Using r2SCAN in the unnamed plane-wave code, we calculate the band gap of 11 crystals that contain gallium one by one until a value of 2.069 eV, within 0.080 eV, is found. All structures used here were relaxed beforehand with PBE. Below, each candidate is listed with its known mean atomic mass.

| candidate | structure | mean atomic mass (u) |
|---|---|---|
| Al5GaP6 | P31m | 33 |
| AlGaPN | R3m | 35 |
| YScGa2N4 | Cm | 41 |
| AlGa2In2As5 | R3m | 77 |
| GaInSe3 | R3c | 84 |
| Mn5Al2Ga3 | C2/m | 54 |
| Al2Ga3InN6 | P-4m2 | 38 |
| Al2GaPtRu2 | Cmmm | 87 |
| GaInBAs3 | P3m1 | 70 |
| Ga2O3 | R-3c | 37 |
| Al3Ga2As2P3 | Cm | 46 |

Earlier results for crystals that contain gallium link a higher mean atomic mass to a smaller band gap in most cases, and the candidates are chosen accordingly.

1. As the first candidate, AlGaPN has a band gap of 0.000 eV.
2. This is below the target, so a crystal with a lower mean atomic mass is next: Al5GaP6, with 33 u. It gives 2.027 eV.

The search is thus complete after two runs, with this crystal as the result.